The task: find, among 12 crystals of space group C222 that contain oxygen, a crystal whose maximum zone-centre phonon frequency without LO shift equals 798.47 cm⁻¹ to within 9.00 cm⁻¹. MACE-MPA-0 calculations in MACE handle one candidate at a time. Earlier calculations give the bulk modulus of each candidate, as the following table lists.

```
candidate  bulk modulus (GPa)
Ge3Sn9O16                61.4
HfNb2O6                  50.3
Zr2HfSiO8               176.7
ZrHf3O8                 162.1
Ti2NbO6                  67.3
ZrHfNb2O8               136.5
ZrHfGe2O8               167.0
HfSiGe2O8               169.7
HfTaGe2O8               136.9
Zr3HfO8                 156.3
Hf2TiRuO8               153.8
HfTiNb2O8               135.4
```

Among crystals of space group C222 that contain oxygen, a higher bulk modulus mostly goes with a higher maximum zone-centre phonon frequency without LO shift, according to earlier results. This guides our choice of candidates.

We start with HfTaGe2O8, which gives 782.94 cm⁻¹. We need a higher bulk modulus and take Hf2TiRuO8, with 153.8 GPa. It returns 740.71 cm⁻¹. Hf2TiRuO8 goes against the rule of thumb and moves away from the target. The bulk modulus alone does not decide, and we go on. We need a higher bulk modulus and take Zr2HfSiO8, with 176.7 GPa. It returns 795.64 cm⁻¹. With this the target 798.47 cm⁻¹ is reached, and this crystal is our answer. The search uses three runs.